# Finding the strain along [010] under uniaxial stress at which Co4NiSi10 (C2/m) reaches a target volume per atom

Here is how I found the strain along [010] under uniaxial stress at which Co4NiSi10 (C2/m) has a volume per atom of 12.556 Å³, to within 0.007 Å³. All runs were done with r2SCAN in the unnamed code. Runs are possible only at -3.6, -2.4, -1.2 and 0 %, so that is the set of settings to choose from.

My starting point was −2.4 %, and the result there was 12.455 Å³. Since the value was too low and stretching a crystal usually gives it more volume, the sensible next step was −1.2 %. It gave 12.502 Å³. A straight line through the last two runs reaches the target at about +0.2 %, and the nearest setting available is 0 %, which gave 12.560 Å³. Since this lies within the tolerance, the search was complete after three runs.